Calculations with LDA (CP2K) are used to find the biaxial strain in the (100) plane that brings the mean nearest-neighbour distance of ZnCd2Te2Se (Imm2) to 2.6479 Å, within 0.0010 Å. Calculations are available only at the following settings: 0, +1, +2 and +3 %.

At 0 %, the initial calculation yields 2.6292 Å.

The result so far is too low. Given that stretching a crystal usually moves its atoms apart, +2 % is chosen next and yields 2.6483 Å. As this is within tolerance of the target value, no further runs are needed.